## Finding a crystal of the desired estimated Vickers hardness among crystals that contain boron

The search covered 11 crystals that contain boron, and the aim was an estimated Vickers hardness of 6.44 GPa, within 0.40 GPa. The estimated Vickers hardness was obtained for each candidate in turn with PET-OMat-S in UPET 0.3.1.

Earlier calculations had already given the bulk modulus for every candidate. These values are collected below.

| candidate | structure | bulk modulus (GPa) |
|---|---|---|
| B3SbAsP | P3m1 | 121.6 |
| AlB4P5 | Cm | 126.7 |
| Al3GaB2As5P | Cm | 81.7 |
| B2PN | Pmc2_1 | 222.6 |
| AlBP2 | R3m | 104.3 |
| Ga2B2Sb3P | Fmm2 | 72.6 |
| AlInBSb3 | Cc | 53.5 |
| Al3GaB2AsP5 | Cm | 94.2 |
| Ga4B3Sb7 | R3m | 58.0 |
| B4SbAs2P | P-42m | 122.2 |
| AlBSb2 | P-4m2 | 67.5 |

Previous results had indicated that, among crystals that contain boron, a higher bulk modulus usually meant a higher estimated Vickers hardness, and candidates were chosen with this in view.

Starting with AlB4P5, the calculation gave 15.58 GPa.

As the value was above the target, AlBSb2 was calculated next, having a lower bulk modulus, 67.5 GPa. It gave 5.66 GPa.

A linear estimate from the last two results placed the target near a bulk modulus of 72.2 GPa. The closest remaining candidate was Ga2B2Sb3P, with 72.6 GPa, which gave 6.29 GPa.

This result met the target of 6.44 GPa within the tolerance, so the crystal sought had been identified after three runs.